I tried to identify which of 11 crystals that contain tantalum has a mean nearest-neighbour distance matching 2.596 Å within 0.020 Å. For this I ran PET-OMAD-S calculations in UPET 0.3.1, one candidate at a time.

The candidates and their known mean atomic mass are given in the following table.

```
candidate	structure	mean atomic mass (u)
Ta2PtW	Ama2	185
TaB	Cmcm	96
HfTa4C5	R-3m	96
RbTaO3	C2/m	63
TaNb3C4	P-6m2	63
Ta4NbWC6	P3m1	89
HfTa2W2C5	C2/m	97
HfTaSi2	Cmmm	104
Ta2Nb2TeC2S	Pmn2_1	91
HfTaSiGe	Pmmm	115
Hf3Ta2N5	C2/m	97
```

For crystals that contain tantalum, earlier results suggest that the mean nearest-neighbour distance is mostly larger when the mean atomic mass is higher. I used this rule to pick candidates.

For Ta2Nb2TeC2S, the first candidate, I got a mean nearest-neighbour distance of 2.364 Å. The value was too low. I therefore picked HfTaSi2, with a higher mean atomic mass of 104 u, and got 2.609 Å. So this is the crystal I was searching for, and I stopped at this point.